This example shows how to search for the strain along [1-100] under uniaxial stress that brings the minimum direct gap of Ge3N4 (P6_3/m) to 2.221 eV, within 0.004 eV. Each run is a PBEsol calculation in VASP 6.6.1. Runs are possible at -2.25, -1.5, -0.75 and 0 %, and at no other settings in between or beyond these.

At 0 %, the first run comes out at 2.133 eV. Because the first run was already at an extreme setting and came out too low, only settings in the other direction remain. We therefore move to −1.5 %, which gives 2.199 eV.

A straight line through the last two runs reaches the target at about −2.00 %. The nearest setting available is −2.25 %, which gives 2.223 eV. This lies within the tolerance, so the search is finished after three runs.

For reference, here are all of the runs from this example, in the order we made them.

<table>
<tr><th>strain (%)</th><th>minimum direct gap (eV)</th></tr>
<tr><td>0</td><td>2.133</td></tr>
<tr><td>−1.5</td><td>2.199</td></tr>
<tr><td>−2.25</td><td>2.223</td></tr>
</table>